# Setting the volume per atom of Zr4WSi5 (R-3m) through the pressure

The target is a volume per atom of 17.53 Å³ for Zr4WSi5 (R-3m), with a tolerance of 0.04 Å³. The pressure is varied between runs, each calculated with PBEsol in the unnamed plane-wave code. At settings other than 0, 2, 4 and 6 GPa, no runs could be done.

The search begins at 0 GPa, where the result is 18.26 Å³. The current result is too high, and pressure lowers the volume per atom. This fixes the side on which the next setting is chosen. At 2 GPa the calculation gives 18.00 Å³. By a linear estimate based on the last two runs, the target lies at about 5.6 GPa. The next run is therefore at 6 GPa, with the result 17.51 Å³. The result therefore agrees with the target of 17.53 Å³ within the tolerance, and no further run is needed.